Tuning the band gap of Cu2O (Pn-3m) by pressure

The aim was to find the pressure at which Cu2O (Pn-3m) has a band gap of 1.24 eV, to within 0.01 eV, using G0W0@PBE calculations in VASP. The crystal structures had been relaxed beforehand with r2SCAN. The available runs are restricted to 0, 2, 4 and 6 GPa, and intermediate settings were not computed.

At 0 GPa, the starting point, the result is 1.33 eV. With the first run at an extreme setting giving too high a value, there was only one way to go, and 2 GPa was run next, giving 1.26 eV. The last step helped but did not go far enough, so 6 GPa, further along, came next and gave 1.12 eV. Since the results at 2 GPa and 6 GPa bracket the target, the next run was at 4 GPa, in between. It gives 1.20 eV. None of the available settings gives a result within the tolerance of the target. The target, 1.24 eV, sits between the results at the adjacent settings 2 GPa and 4 GPa. The closer one is 2 GPa, at 1.26 eV, and linear interpolation places the target at roughly 2.7 GPa.